At which pressure does the lattice parameter a of Sn2Pb3O7 (I4/mmm) come to 3.956 Å, within 0.006 Å? I answered this with calculations using PBEsol in VASP. Only 0, 5, 10 and 15 GPa can be used as settings.

At 0 GPa, the first calculation yields 4.080 Å. The value so far is too high. Since pressure usually shortens the lattice parameters, I moved to 10 GPa, which gave 3.992 Å.

A straight line through the last two runs reaches the target at about 14.1 GPa. The nearest available setting is 15 GPa, which gives 3.957 Å. That is close enough to the target of 3.956 Å, and no further runs were needed.